At what biaxial strain in the (111) plane does the in-plane stress of SiO2 (Fd-3m) reach -2.8 GPa, to within 0.3 GPa? This question is addressed here by calculations with PBEsol in the unnamed code. The set of settings at which calculations were possible is limited to -1, -0.5, +0.5 and +1 %.

Calculated at +1 %, the value is 2.8 GPa. The search has so far produced a value that is too high. As more stretching needs more tensile stress, the next run is made at +0.5 %, which returns 1.4 GPa. A straight line through the preceding two runs meets the target at approximately -1.00 %. Since -1 % is the nearest setting available, the calculation is made there, giving -2.8 GPa. Since this agrees with the target of -2.8 GPa to within the tolerance, the search concludes after three runs.